## Screening crystals that contain gallium by band gap

Among 14 crystals that contain gallium, we look for one with a band gap of 1.26 eV, to within 0.20 eV. Each candidate is calculated in turn with r2SCAN, using GPAW. For the structures themselves we relied on a previous relaxation with PBEsol. We already know the mean atomic mass of all candidates, as follows.

| candidate | mean atomic mass (u) |
|---|---|
| ScGaAsP (P3m1) | 55.1 |
| MgScGaO4 (Imma) | 29.0 |
| Ga4AsP3 (P-4m2) | 55.8 |
| GaAu4Sn (R3) | 162.7 |
| GaAgSe2 (I-42d) | 83.9 |
| AlGaIn2Sb2As2 (Pmm2) | 90.0 |
| TiGa (P4/mmm) | 58.8 |
| NaLiGa2Te4 (I-4) | 85.0 |
| AlGaO3 (R3c) | 28.9 |
| GaAlP2 (P-4m2) | 39.7 |
| Ga3AsP2 (P-4m2) | 57.7 |
| Ga2PC2 (I4/mmm) | 38.9 |
| AlGaS3 (C2/m) | 38.6 |
| GaW3C (Pm-3m) | 126.7 |

In earlier results for crystals that contain gallium, the mean atomic mass and the band gap mostly move in opposite directions: a higher mean atomic mass tends to come with a smaller band gap. This informs which candidate we take. Our first choice is Ga2PC2. The result is 0.00 eV. Too low. The next candidate, AlGaO3, has a lower mean atomic mass of 28.9 u and gives 4.68 eV. The straight line through the two most recent results meets the target at a mean atomic mass near 36.2 u. So AlGaS3 is next, at 38.6 u, and it gives 1.23 eV. AlGaS3 meets the target with 1.23 eV, after three runs.